For Ga4AsP3 (Pmm2), the share of P replaced by N giving a lattice parameter a of 3.595 Å within 0.030 Å is sought through PBE calculations in VASP. Runs are available at 0, 33.3, 66.7 and 100 % and at no intermediate values.

Starting from 100 %, the result is 3.379 Å. Here the first setting, taken from one end of the range, gave too low a result. Consequently, the search moves to 66.7 %, which gives 3.595 Å. Since this matches the target of 3.595 Å within the tolerance, no further runs are needed.